## Tuning the volume per atom of ZnO (wurtzite) through the biaxial strain in the (0001) plane

The task was to set the biaxial strain in the (0001) plane so that ZnO (wurtzite) had a volume per atom of 12.04 Å³, within 0.02 Å³. Calculations with PBEsol in Quantum ESPRESSO 7.5 answered it. The available settings were 0, +1.2, +2.4 and +3.6 %. No others could be used.

A first run at 0 % came out at 11.79 Å³. Stretching a crystal usually gives it more volume. The value so far was too low, so this fixed the side to search. We ran +2.4 % and obtained 12.04 Å³. The result was close enough to the target of 12.04 Å³. The search ended after two runs.